At which biaxial strain in the (001) plane does the density of TiAl6W (P4/mmm) reach 5.55 g/cm³, within 0.01 g/cm³? This is answered with PET-OMAD-S calculations in UPET. The available settings are -2.4, -1.6, -0.8 and 0 %. Runs at other values are not possible.

A first calculation at 0 % gives 5.40 g/cm³.

So far the result is too low. From physics we know that stretching a crystal usually lowers its density. Following that, the next run is at -0.8 %, which gives 5.47 g/cm³.

A linear estimate through the two latest runs points to about -1.71 %. Taking the nearest setting, -1.6 %, we obtain 5.55 g/cm³.

This meets the target: at -1.6 % the value is 5.55 g/cm³. The search took three runs.

Below is the full list of runs, in the same order as they were made.

| strain (%) | density (g/cm³) |
|---|---|
| 0 | 5.40 |
| -0.8 | 5.47 |
| -1.6 | 5.55 |